Using MACE-MPA-0 in MACE, I searched for the biaxial strain in the (0001) plane at which Ti4AlN3 (P6_3/mmc) has a strain normal to the plane of 0.8 %, to within 0.2 %. The available runs cover -2.4, -1.2, +1.2 and +2.4 % and nothing in between.

The run at +2.4 % comes out at -1.5 %.

At this point the value was too low, and it is known that a crystal that is stretched in a plane usually gets thinner across it. Following that, I tried -1.2 %, which gave 0.8 %.

That is close enough, so no further runs were needed.